Among 11 crystals of the CsCl type, the one with a bulk modulus of 134.24 GPa, within 5.00 GPa, was sought by calculating one candidate after another with PET-MAD-S 1.6 in UPET 0.3.1.

Earlier calculations give the volume per atom of every candidate, and these values are collected in the following table.

| candidate | volume per atom (Å³) |
|---|---|
| CsI | 48.7 |
| ZnAu | 15.6 |
| TaNb | 18.2 |
| LaHg | 29.7 |
| ZnPd | 13.9 |
| LiSc | 21.2 |
| LiLu | 22.4 |
| KI | 39.3 |
| YCu | 20.8 |
| NbMo | 16.9 |
| AlNi | 11.7 |

For crystals of the CsCl type, previous results indicate that the bulk modulus is mostly lower when the volume per atom is larger, and the search made use of this. The first calculation, for AlNi, gives a bulk modulus of 144.11 GPa. The value is too high, which points to a crystal with a larger volume per atom, and ZnPd, whose volume per atom is 13.9 Å³, yields 132.60 GPa. That matches 134.24 GPa within the tolerance, so this crystal is the one being looked for.